**Finding the share of Pb replaced by Mg that gives PbS (rock salt) a chosen lattice parameter a**

At which share of Pb replaced by Mg does the lattice parameter a of PbS (rock salt) reach 5.93 Å, within 0.01 Å? We answer this with calculations using TPSS in VASP 6.6.1. Settings in between cannot be run. The allowed settings are 0, 3.7, 6.25 and 12.5 %.

We start at 0 %. The result is 5.97 Å. The first run was made at an extreme setting. Its result was too high. That leaves only the settings on one side. The next choice is 6.25 %, which gives 5.93 Å. The result agrees with 5.93 Å within the tolerance. The search ends after two runs.